### Tuning the volume per atom of Ge (diamond) by strain along [111] under uniaxial stress

The goal is a volume per atom of 23.61 Å³ for Ge (diamond), within 0.02 Å³. We vary the strain along [111] under uniaxial stress and calculate with MACE-MPA-0 in MACE 0.3.16. Calculations are available only at -1.6, -0.8, 0, +0.8 and +1.6 %.

Run one uses 0 % and gives 23.38 Å³.

Because stretching a crystal usually gives it more volume, a result that is too low points to +1.6 %. That setting gives 23.61 Å³. The tolerance is met, and the search ends here.